We want the mean nearest-neighbour distance of Si2Ge3 (R3m) at 2.437 Å, within 0.001 Å. Calculations with GFN1-xTB in tblite 0.8.0 tell us which biaxial strain in the (0001) plane achieves this. Here the calculation accepts only a few settings, namely -2.4, -1.6, -0.8 and 0 %.

A first calculation at 0 % gives 2.464 Å. So far the result is too high. We know that stretching a crystal usually moves its atoms apart. This points us to −0.8 %, and the run there gives 2.456 Å.

A straight line through the last two runs reaches the target at about −2.70 %. The nearest available setting is −2.4 %, which gives 2.437 Å. With this value inside the tolerance, the search is complete after three runs.